To identify which of 9 crystals of space group I-4 had a density of 4.18 g/cm³ within 0.07 g/cm³, the candidates were calculated individually with PBEsol in Quantum ESPRESSO 7.5.

The table below gives the known mean atomic mass of each candidate.

```
candidate   mean atomic mass (u)
MgCu2GeSe4                    67
GeSnS4                        53
AlGaIn2As4                    78
ZnIn2Te4                     115
AlInHgSe4                     94
AlGaIn2Sb4                   102
Ag2HgI4                      132
HfSi5N8                       31
ZnCu2GeSe4                    73
```

The choice of candidates was guided by earlier results for crystals of space group I-4, in which the density was mostly higher where the mean atomic mass was higher.

The first candidate was Ag2HgI4, whose density came out as 6.14 g/cm³. To lower the result, a candidate with a lower mean atomic mass was selected, namely GeSnS4 (53 u). It gave 3.47 g/cm³. A linear estimate based on the last two results gave a mean atomic mass of about 74 u. The candidate ZnCu2GeSe4, with 73 u, was closest and resulted in 5.63 g/cm³. By a linear estimate from the two latest results, the target corresponds to a mean atomic mass of about 60 u. The closest remaining candidate, MgCu2GeSe4 at 67 u, yielded 5.04 g/cm³. After four runs, the search was closed without a result. The rule that guided it, applied to the values already obtained, called for a mean atomic mass between 53 u and 67 u. No candidate that remained untried fell within these bounds, and the nearest value found was 3.47 g/cm³, for GeSnS4.